Among 13 films that contain silicon, I searched for one whose minimum direct gap equals 2.45 eV to within 0.10 eV, using PBE calculations in the unnamed code, one candidate at a time. The mean nearest-neighbour distance of each candidate is known from earlier calculations and is listed below.

| candidate | crystal structure | film | mean nearest-neighbour distance (Å) |
|---|---|---|---|
| Si3PbC4(11-20) | P3m1 | 6.5 Å | 1.81 |
| SnSiO4(100) | I-4 | 13.1 Å | 1.70 |
| Si3Ge3Sn2C2(010) | Cm | 3.8 Å | 2.05 |
| SiGe2Pb(100) | Pmn2_1 | 4.2 Å | 2.55 |
| HfSi2O6(001) | – | 8 Å, Hf at the surface | 1.78 |
| Y2Si2O7(110) | C2/m | 5.4 Å | 1.74 |
| Si3Ge2Sn2C3(11-20) | R3m | 7.3 Å | 2.05 |
| Si2N2O(010) | Cmc2_1 | 8.3 Å | 1.65 |
| Mg2ZnSi3N6(010) | Cm | 4.6 Å | 1.77 |
| Si2GeC(110) | Pmc2_1 | 9.0 Å | 1.99 |
| Al4SiC2(11-20) | R-3m | 7.1 Å | 2.04 |
| TiSiC2(11-20) | P3m1 | 6.4 Å | 1.89 |
| Ga2SiGeO7(010) | Cm | 8.1 Å | 1.75 |

Earlier results for films that contain silicon show that those with a larger mean nearest-neighbour distance mostly have a smaller minimum direct gap. I used this to guide the choice of the next candidate.

For the first candidate, Si3Ge3Sn2C2(010), the calculation gives 1.11 eV.

Because this is too low, I picked Mg2ZnSi3N6(010) next, with a smaller mean nearest-neighbour distance (1.77 Å). The calculation yields 1.21 eV.

To raise the result, I turned to Si2N2O(010), which has a smaller mean nearest-neighbour distance of 1.65 Å. Its result is 3.05 eV.

A straight line through the last two results puts the target at a mean nearest-neighbour distance of about 1.69 Å. Of the remaining candidates, SnSiO4(100) comes nearest (1.70 Å), and it gives 2.52 eV.

With this result, the crystal meets the target value 2.45 eV, and no further candidates were needed.